### Finding the biaxial strain in the (010) plane that gives YAl2GaN4 (Cmmm) a chosen mean nearest-neighbour distance

I want to find the biaxial strain in the (010) plane at which YAl2GaN4 (Cmmm) has a mean nearest-neighbour distance of 2.0852 Å, within 0.0060 Å. For this I use PBE in VASP. Runs are possible at 0, +1.5, +3 and +4.5 %, and at no other settings.

The first run, at 0 %, gives 2.1314 Å. My first run used a setting at one end of the range, and the value came out too high. That leaves settings on one side only, so I try +1.5 % next, which gives 2.1028 Å. Drawing a straight line through the last two results, I expect the target near +2.4 %. I take the closest available setting, +3 %, and get 2.0703 Å. The search stops here without success. The results for +1.5 % and +3 % enclose 2.0852 Å, but both fall outside the tolerance. Of the two, +3 % comes closest with 2.0703 Å. A linear estimate between them gives about +2.3 %.

The next table gathers the runs described so far, listed in the order I ran them.

| strain (%) | mean nearest-neighbour distance (Å) |
|---|---|
| 0 | 2.1314 |
| 1.5 | 2.1028 |
| 3 | 2.0703 |